# How the biaxial strain in the (11-20) plane is chosen to give GaN (wurtzite) a wanted band gap

For GaN (wurtzite), a band gap of 2.477 eV is wanted, with a tolerance of 0.040 eV. The biaxial strain in the (11-20) plane is changed from run to run, and the band gap is calculated each time with HSE06@PBE in GPAW. For the relaxation of the crystal structures, which was done before these calculations, PBEsol had been used. For this question, the settings at which runs can be carried out are 0, +1.2, +2.4 and +3.6 %, and no others.

The search is started at +1.2 %, where 2.978 eV is obtained. Since the value is too high and the right direction is not yet known, a second run is made at +2.4 %. This gives 2.734 eV.

By a linear estimate through the last two points, about +3.7 % would be needed. The run is therefore made at +3.6 %, the nearest available setting, and gives 2.485 eV. The difference from the target, 2.477 eV, is now within the tolerance, so the search can be ended.